For CdGe2SnO7 (C2), we search for the biaxial strain in the (001) plane that gives a density of 5.969 g/cm³ within 0.007 g/cm³, calculating each setting with LDA in SIESTA 5.4.2. Keep in mind that calculations are available only at -2.4, -1.6, -0.8 and 0 %, so the answer has to be one of these settings.

The first run, at 0 %, gives 5.824 g/cm³. So far the result is too low. Recall that stretching a crystal usually lowers its density. Following that, we try −1.6 % next and obtain 5.921 g/cm³. Fitting a straight line to the last two results suggests −2.39 %. Rounding to the nearest available setting, we run −2.4 % and get 5.972 g/cm³. This meets the target of 5.969 g/cm³ within the tolerance, so no further runs are needed.